Using AM05 in SIESTA, we calculate the volume per atom of one candidate at a time, looking among 13 crystals of three elements for one that gives 23.88 Å³ within 0.80 Å³.

Before starting, it helps to list what we already know: the mean atomic mass of every candidate.

| candidate | structure | mean atomic mass (u) |
|---|---|---|
| ZnCd2S3 | I-4m2 | 64.4 |
| SrTiO3 | Amm2 | 36.7 |
| CoPtSi2 | Pmn2_1 | 77.5 |
| BaCd2Sb2 | P-3m1 | 121.1 |
| Sr2AgO4 | I4/mmm | 49.6 |
| TiNiGe | half-Heusler | 59.7 |
| CaGa2Te4 | Cccm | 98.6 |
| AlMoN2 | P3m1 | 37.7 |
| GaCu3N | Pm-3m | 54.9 |
| InAlN2 | C2/m | 42.5 |
| CaCu2Ge2 | I4/mmm | 62.5 |
| In5AsP4 | Cm | 77.3 |
| AlGa2P3 | I-4m2 | 43.2 |

When we look at earlier results for crystals of three elements, a higher mean atomic mass tends to go with a larger volume per atom. That gives us a sensible way to choose.

1. We start with In5AsP4. The calculation gives 26.51 Å³.
2. We are above the target, so we go to ZnCd2S3, whose mean atomic mass of 64.4 u is lower. This gives 23.36 Å³.

We are now close enough to the target of 23.88 Å³, and this crystal is the one we wanted.